Matching a target maximum gap near the Fermi level within a set of silicon-doped crystals

The 13 candidates are silicon-doped crystals, and the aim is a maximum gap near the Fermi level of 1.32 eV within 0.08 eV. Calculations use r2SCAN in VASP 6.6.1, one candidate per run. Known distance to the site's neighbours of the candidates, from previous calculations:

<table>
<tr><th>candidate</th><th>crystal structure</th><th>defect</th><th>mean distance to neighbours (Å)</th></tr>
<tr><td>AlInAs2</td><td>P3m1</td><td>Si-doped, cell of 36 atoms</td><td>2.46</td></tr>
<tr><td>ZnSnO3</td><td>R3c</td><td>Si-doped, cell of 40 atoms</td><td>1.85</td></tr>
<tr><td>GaIn2As3</td><td>Imm2</td><td>Si-doped, cell of 30 atoms</td><td>2.50</td></tr>
<tr><td>GaInO3</td><td>R3c</td><td>Si-doped, cell of 40 atoms</td><td>1.84</td></tr>
<tr><td>B6AsP5</td><td>Cm</td><td>Si-doped, cell of 36 atoms</td><td>2.02</td></tr>
<tr><td>La2O3</td><td>P-3m1</td><td>Si-doped, cell of 30 atoms</td><td>2.97</td></tr>
<tr><td>Al3GaO6</td><td>Cm</td><td>Si-doped, cell of 30 atoms</td><td>1.83</td></tr>
<tr><td>Y2CN2O2</td><td>P6_3/mmc</td><td>Si-doped, cell of 42 atoms</td><td>1.57</td></tr>
<tr><td>AlGa5As6</td><td>Pm</td><td>Si-doped, cell of 24 atoms</td><td>2.42</td></tr>
<tr><td>AlIn2N3</td><td>P3m1</td><td>Si-doped, cell of 24 atoms</td><td>1.85</td></tr>
<tr><td>Ga3Sb2As</td><td>I-4m2</td><td>Si-doped, cell of 30 atoms</td><td>2.43</td></tr>
<tr><td>Sr3AlAs3</td><td>Cmce</td><td>Si-doped, cell of 28 atoms</td><td>2.44</td></tr>
<tr><td>AlIn3N4</td><td>Pm</td><td>Si-doped, cell of 32 atoms</td><td>1.81</td></tr>
</table>

Previous results for silicon-doped crystals indicate that a larger distance to the site's neighbours mostly comes with a smaller maximum gap near the Fermi level. Candidates were chosen with this in mind.

First candidate: Si-doped ZnSnO3. Result: 2.01 eV.

The result is too high, so a crystal with a larger distance to the site's neighbours is taken next: Si-doped AlGa5As6, with 2.42 Å. It gives 0.84 eV.

Too low. Next comes Si-doped B6AsP5, whose distance to the site's neighbours is smaller (2.02 Å). Result: 1.27 eV.

The crystal sought has been found.